There are 16 crystals that contain silicon to choose from, and the one wanted has a mean nearest-neighbour distance of 2.477 Å, to within 0.030 Å. Its mean nearest-neighbour distance is found by calculations with WC in Quantum ESPRESSO, done for one candidate after another. Before the search starts, the mean atomic mass of each candidate is known. The values are given below.

```
candidate,mean atomic mass (u)
Si3N4 (Fd-3m),20
VMoSi3Ge (Amm2),51
IrSi (CsCl type),110
Si3Sn (P3m1),51
IrSi2 (fluorite),83
TiSi (Cmmm),38
CoSi (zinc blende),44
Si3N4 (I-43d),20
ZnSiN2 (P3m1),30
TiSiC2 (R3m),25
HfTiSi (P4/nmm),85
Ti3AlSi (Pm-3m),40
WMoSiC (P3m1),80
SiGe4Sn3 (P-43m),84
SiGe (zinc blende),50
CdSiAs2 (I-42d),73
```

Previous results for crystals that contain silicon indicate that the mean nearest-neighbour distance is mostly larger where the mean atomic mass is higher. This relation guided the search. For the first candidate, Si3Sn, the calculated mean nearest-neighbour distance is 2.414 Å. Since the result is below the target, a crystal with a higher mean atomic mass is chosen next. This is CdSiAs2, whose mean atomic mass is 73 u, and it gives 2.438 Å. A straight line through the two latest results points to a mean atomic mass near 109 u. The remaining candidate closest to this is IrSi (110 u). The calculation yields 2.584 Å. The last two results give a straight line. The target lies at a mean atomic mass of about 83 u. Of the candidates left, IrSi2 is closest (83 u). It gives 2.464 Å. This result is close enough to the target of 2.477 Å, so the search ends with this crystal after four runs.